Screening films with (11-20) faces that contain oxygen for a target ionisation energy

The aim is to find, among 10 films with (11-20) faces that contain oxygen, one with an ionisation energy of 4.602 eV within 0.100 eV. Candidates are calculated one by one using PBEsol in VASP. The mean nearest-neighbour distance of each candidate is known from earlier calculations and is listed below.

```
candidate,crystal structure,film,mean nearest-neighbour distance (Å)
MgGeO3(11-20),R-3,5.0 Å,1.863
Li2NbBiO6(11-20),R-3,5.2 Å,1.940
Sc2O3(11-20),R-3,10.7 Å,2.024
KScO2(11-20),R-3m,8.0 Å,2.198
Ga2CuAgO4(11-20),P-6m2,6.0 Å,1.885
AlGaO3(11-20),R-3,7.3 Å,1.844
InAgO2(11-20),R-3m,8.2 Å,2.063
La2SeO2(11-20),P-3m1,6.1 Å,2.444
Sr2SO(11-20),R-3m,3.9 Å,2.431
LaLuCO(11-20),R3m,7.1 Å,2.226
```

The search draws on a trend seen in earlier results for films with (11-20) faces that contain oxygen, where a larger mean nearest-neighbour distance mostly comes with a lower ionisation energy.

For the first candidate, Li2NbBiO6(11-20), the result is 6.762 eV. The result lies above the target. We therefore move to a larger mean nearest-neighbour distance and try LaLuCO(11-20) (2.226 Å), which gives 2.703 eV. From the last two results, a linear estimate places the target at about 2.092 Å in mean nearest-neighbour distance. Among those left, InAgO2(11-20) is nearest, with 2.063 Å, and returns 5.081 eV. Since the value is too high, KScO2(11-20) is tried next because of its larger mean nearest-neighbour distance of 2.198 Å. Its result is 3.687 eV. The search ends here without a match. On the basis of the results so far and the rule guiding the search, the wanted crystal should have a mean nearest-neighbour distance between 2.063 Å and 2.198 Å, but none of the candidates not yet calculated falls in that range. The closest result was that of InAgO2(11-20), at 5.081 eV.